Finding a target volume per atom among crystals with the zinc-blende structure

Among 11 crystals with the zinc-blende structure, we look for one whose volume per atom is 12.5 Å³, to within 0.7 Å³. Each candidate is calculated separately with PBE+D3(BJ), using GPAW 26.7.0.

The following table shows the mean atomic mass for all candidates, taken as known.

```
candidate	mean atomic mass (u)
ScSe	61.96
CuCl	49.50
MoN	54.98
GaSb	95.74
HgS	116.33
AlSb	74.37
BSb	66.28
GeC	42.32
ZnSe	72.18
CuBr	71.72
InN	64.41
```

Earlier results for crystals with the zinc-blende structure show that those with a higher mean atomic mass mostly have a larger volume per atom. We use this to guide the choice of candidates.

Our starting candidate is HgS. Its volume per atom turns out to be 26.1 Å³. Since the value is too high, the next candidate should have a lower mean atomic mass. We take CuBr, with 71.72 u, which gives 22.5 Å³. The result is above the target. We therefore choose a candidate with a lower mean atomic mass, namely GeC at 42.32 u, and obtain 12.1 Å³. That matches the target of 12.5 Å³, so this is the crystal we wanted, and the search is complete after three runs.